## Finding a crystal with a given minimum optical phonon frequency among crystals of space group Cm

We seek a crystal among 12 crystals of space group Cm with a minimum optical phonon frequency of 32.9 cm⁻¹, within 5.0 cm⁻¹. The minimum optical phonon frequency is computed for one candidate at a time. The calculations use PET-MAD-S 1.6 in UPET 0.3.1.

From earlier calculations we have the following bulk moduli.

```json
[
  {"candidate": "Ga5SbAs3P", "bulk modulus (GPa)": 62.30},
  {"candidate": "In6Sb3As2P", "bulk modulus (GPa)": 49.71},
  {"candidate": "AlIn2As2P", "bulk modulus (GPa)": 63.41},
  {"candidate": "YSc4Al2InN8", "bulk modulus (GPa)": 147.10},
  {"candidate": "AlGa2In3N6", "bulk modulus (GPa)": 165.08},
  {"candidate": "B8PN7", "bulk modulus (GPa)": 327.28},
  {"candidate": "Mg2ZnCdSe4", "bulk modulus (GPa)": 50.59},
  {"candidate": "Hg2SeS", "bulk modulus (GPa)": 49.98},
  {"candidate": "B6AsP5", "bulk modulus (GPa)": 165.30},
  {"candidate": "NbMoAs4", "bulk modulus (GPa)": 119.39},
  {"candidate": "Si7Ge3Sn2", "bulk modulus (GPa)": 71.19},
  {"candidate": "Al3GaSb3P", "bulk modulus (GPa)": 55.80}
]
```

For crystals of space group Cm, bulk moduli and minimum optical phonon frequencies mostly rise together in earlier results. So a higher bulk modulus points to a higher minimum optical phonon frequency. The choice follows this rule.

The first candidate is AlIn2As2P. Its minimum optical phonon frequency comes out as 64.2 cm⁻¹. This is too high. So a crystal with a lower bulk modulus comes next. That is In6Sb3As2P, with a bulk modulus of 49.71 GPa. It gives 34.2 cm⁻¹. This crystal fits. The search is complete after two runs.